## Adjusting biaxial strain in the (001) plane in La2TiO5 (Pnma) until the in-plane stress matches the target

Target for La2TiO5 (Pnma): an in-plane stress of 3.492 GPa, within 0.300 GPa. I change the biaxial strain in the (001) plane and calculate each setting with PBEsol in Quantum ESPRESSO. For this, I am restricted to runs at -2, -1, +1 and +2 %.

At +1 % the result is 1.659 GPa.

So far the result is too low. I know that more stretching needs more tensile stress, so the next setting to try was +2 %. It gave 3.311 GPa. Good enough: the result is within tolerance, and I made two runs in total.